This brief records a search among 12 crystals of four elements for a mean nearest-neighbour distance of 2.071 Å (tolerance 0.020 Å). Each candidate is calculated in turn with SevenNet at the SevenNet-0 level. For all candidates, the mean atomic mass is available in advance, as follows.

| candidate | structure | mean atomic mass (u) |
|---|---|---|
| ZrHfCN | P2/m | 74 |
| TaWCN | Cm | 98 |
| KYTi2O6 | Amm2 | 32 |
| Zr3Ni2PdSi3 | P3m1 | 65 |
| Ga2Sb2As3P | R3m | 80 |
| ScGaAu2O4 | P-3m1 | 72 |
| LuAlBi2O6 | P4/mmm | 72 |
| ZrHfCu6B | P4mm | 74 |
| GaIn2As2P | I-4m2 | 80 |
| La4SnPb3O4 | I4mm | 113 |
| ZrSi2GeO8 | I-4m2 | 29 |
| ZrGe2SnO6 | I4mm | 45 |

For crystals of four elements, previous results indicate that the mean nearest-neighbour distance is mostly larger where the mean atomic mass is higher. The choice of candidates is guided accordingly. The first result, for Ga2Sb2As3P, is 2.553 Å. Being too high, the last result points to a lower mean atomic mass. KYTi2O6, with 32 u, is calculated next and gives 2.020 Å. Since the value falls short of the target, the next candidate has a higher mean atomic mass. This is ZrGe2SnO6 (45 u), which yields 2.058 Å. With this result inside the tolerance, the crystal is identified and the search stops.